Calculations with PBEsol in VASP 6.6.1 are used to find the biaxial strain in the (001) plane at which the volume per atom of ZnSnSb2 (I-42d) matches 31.4 Å³, with a tolerance of 0.1 Å³. Runs were possible at -1.2, 0, +1.2 and +2.4 % only, and the discussion below is confined to these settings.

At +2.4 %, the initial calculation yields a value of 31.8 Å³. At 0 %, the calculation gives 31.1 Å³. This setting was selected because the preceding value was too high and because stretching a crystal usually gives it more volume. The straight line defined by the last two results crosses the target at roughly +1.0 %. The run at +1.2 %, the nearest setting, gives 31.4 Å³. The result agrees with the target of 31.4 Å³ to within the tolerance, so no further runs are required.